Our question: among 11 crystals that contain boron, which one has a band gap of 0.870 eV, to within 0.090 eV? Each candidate is calculated separately with r2SCAN in VASP. The structures used here were relaxed beforehand with rev-vdW-DF2, another method.

For every candidate, the mean atomic mass is already known. The table lists it.

\begin{tabular}{lr}
\hline
candidate & mean atomic mass (u) \\
\hline
Ga2B2AsN3 (P-6m2) & 34.75 \\
Al2B2AsN3 (P-6m2) & 24.07 \\
GaBP2 (P-6m2) & 35.62 \\
B2AsN (C2/m) & 27.64 \\
AlBP2 (C2/m) & 24.93 \\
ScBN2 (Cm) & 20.95 \\
Al2GaBN4 (Pmm2) & 23.82 \\
BSbN2 (P-62m) & 40.15 \\
AlBP2 (P-6m2) & 24.93 \\
In2B2AsN3 (P-6m2) & 46.03 \\
BN (Fmm2) & 12.41 \\
\hline
\end{tabular}

For crystals that contain boron, earlier results suggest that a higher mean atomic mass usually goes with a smaller band gap. This helps us decide which candidate to try.

The first candidate is ScBN2, and its band gap comes out as 1.477 eV. The result is above the target. Following the rule of thumb, we move to a higher mean atomic mass and choose AlBP2 (C2/m) (24.93 u), which gives 0.000 eV. From a linear estimate through the last two points, the target lay near a mean atomic mass of 22.59 u. The nearest candidate left was Al2GaBN4, with 23.82 u. Its result was 2.362 eV. To bring the value down toward the target, we try Al2B2AsN3, with a higher mean atomic mass of 24.07 u. The result is 0.819 eV. We are now close enough to the target of 0.870 eV, and this crystal is the one we wanted.